Goal: the thickness of a film with (11-20) faces that brings the surface energy of AlNiCu2 (P3m1) to 1.646 J/m², within 0.004 J/m². Each run is a calculation with EAM in LAMMPS. For reference, the settings that can be run are 4, 5.3, 6.7 and 8 Å. Values in between cannot be computed directly.

I start at 6.7 Å, which gives 1.568 J/m².
That is lower than wanted. A second run at 4 Å, to find the direction, gives 1.644 J/m².
The target of 1.646 J/m² is now met within the tolerance, so the search ends after two runs.